Runs with PBEsol in VASP 6.6.1 determine at which biaxial strain in the (0001) plane the in-plane stress of SiC (R3m) comes to -9.255 GPa, within 0.900 GPa. Only the settings -1.5, -0.75, +0.75 and +1.5 % are accessible to the calculations.

At -0.75 %, the first run yields -4.605 GPa. Because more stretching needs more tensile stress, a value that is too high points to the next setting, -1.5 %. It gives -9.497 GPa. The result is within tolerance, which ends the search after two runs. An interpolation between runs gives about -1.463 % for exactly -9.255 GPa.